## Search over biaxial strain in the (0001) plane for a set density of Se (P3_221)

The question is which biaxial strain in the (0001) plane brings the density of Se (P3_221) to 5.250 g/cm³, within 0.009 g/cm³. Calculations with PBE+D3(BJ) in Quantum ESPRESSO answer it. Runs are possible only at 0, +0.8, +1.6 and +2.4 %.

First setting: 0 %. Result: 5.377 g/cm³.

So far the result is too high. Since stretching a crystal usually lowers its density, the next setting is +1.6 %. It gave 5.250 g/cm³. This matches the target within the tolerance. The search ends here.